# WMoS4 (Cm): which biaxial strain in the (100) plane gave the mean nearest-neighbour distance we were after

What we set out to find was the biaxial strain in the (100) plane that brought the mean nearest-neighbour distance of WMoS4 (Cm) to 2.378 Å within 0.001 Å, using r2SCAN+D3(BJ) calculations in VASP. Only the settings -3.6, -2.4, -1.2 and 0 % are admissible for the calculations.

Our first try was at 0 %, which came out at 2.400 Å. Since stretching a crystal usually moves its atoms apart, and our value was too high, we went to -1.2 % next. It came out at 2.392 Å. Joining the last two results with a straight line pointed to about -3.3 % for the target. The run at -3.6 %, the nearest available setting, gave 2.378 Å. That fell inside the tolerance, and we were done after three runs.

For reference, this is every run we made, listed in the order we made them.

```
strain (%)  mean nearest-neighbour distance (Å)
0                                         2.400
-1.2                                      2.392
-3.6                                      2.378
```